**Which biaxial strain in the (001) plane gives TiC (rock salt) the wanted basal-plane Drude plasma energy**

I want to know at which biaxial strain in the (001) plane the basal-plane Drude plasma energy of TiC (rock salt) reaches 3.626 eV, within 0.005 eV. I answer this with PBEsol calculations in the unnamed code. The available runs cover -1.6, -0.8, +0.8 and +1.6 % and nothing in between.

I start at +1.6 % and get 3.567 eV. My first run used a setting at one end of the available range, and the value came out too low. That left only the settings on one side. I ran -0.8 % next, and it gave 3.629 eV. With 3.629 eV at -0.8 %, the target is met after two runs.